Target: a refractive index at 589 nm with excitons of 1.695, within 0.040, among 12 crystals of three elements. Candidates are computed one by one using G0W0+BSE in VASP. The geometries come from an earlier HSE06 relaxation. The table lists the energy of the first bright exciton of each candidate, taken from earlier calculations.

```
candidate        first bright exciton (eV)
SiGeO4 (P222_1)                        6.4
SnSiO4 (F-43m)                         6.0
KNbO3 (P4mm)                           3.3
ScAgO2 (R-3m)                          3.8
PbTiO3 (P4mm)                          4.7
SiPbO4 (F-43m)                         3.6
Zr3TiO8 (I-42m)                        5.0
ScBN2 (R3m)                            3.6
Ti3SiO8 (P3m1)                         5.5
SiC2N4 (Pn-3m)                         5.2
SiGeO4 (I-4)                           6.3
NbAlO4 (C2/m)                          5.5
```

Earlier results show that, for crystals of three elements, the refractive index at 589 nm with excitons is mostly lower when the energy of the first bright exciton is higher. This guides which candidate comes next.

1. The search begins with SnSiO4, at 1.440.
2. Since the value is too low, we pick Ti3SiO8 with its lower energy of the first bright exciton (5.5 eV) and obtain 1.691.

The result is within tolerance, so this is the crystal sought, and the search ends after two runs.